Which of 13 films with (010) faces has an ionisation energy of 5.28 eV, within 0.06 eV? The ionisation energy is calculated with LDA in CP2K 2026.2, one candidate at a time. Earlier calculations supply the following values of band gap:

| candidate | crystal structure | film | band gap (eV) |
|---|---|---|---|
| Al2In2BAs5(010) | Cm | 6.0 Å | 0.254 |
| Ga3AsN2(010) | Cmc2_1 | 8.9 Å | 1.217 |
| Sc2InN3(010) | Immm | 9.1 Å | 1.113 |
| ZnCdSe2(010) | Pmc2_1 | 7.2 Å | 1.577 |
| CdSiN2(010) | Pna2_1 | 6.7 Å | 1.531 |
| Ge2SnN4(010) | P2_1/m | 8.0 Å | 0.265 |
| AlGa2N3(010) | Immm | 6.2 Å | 0.272 |
| AlGa2In2As5(010) | Cm | 6.1 Å | 0.226 |
| Y2Al4Ga3N9(010) | – | 14 Å, Y at the surface | 1.171 |
| K3S2Cl3O7(010) | – | 8 Å, S at the surface | 3.342 |
| SnS(010) | Pnma | 8.1 Å | 0.895 |
| Mg3Zn2O5(010) | Immm | 4.2 Å | 2.216 |
| In2IBr(010) | Amm2 | 4.6 Å | 1.809 |

Earlier results for films with (010) faces show that those with a larger band gap mostly have a higher ionisation energy. This guides the choice. Calculated first, SnS(010) gives 5.20 eV. The value is too low, so Y2Al4Ga3N9(010) is tried next for its larger band gap of 1.171 eV. It gives 3.22 eV. The result for Y2Al4Ga3N9(010) moved away from the target, against the rule of thumb, so the band gap is not all that counts. The search goes on. A larger band gap should raise the result, so K3S2Cl3O7(010) (3.342 eV) follows and gives 6.09 eV. The value is too high, so Mg3Zn2O5(010) is tried next for its smaller band gap of 2.216 eV. It gives 5.28 eV. This crystal is the one looked for, found after four runs.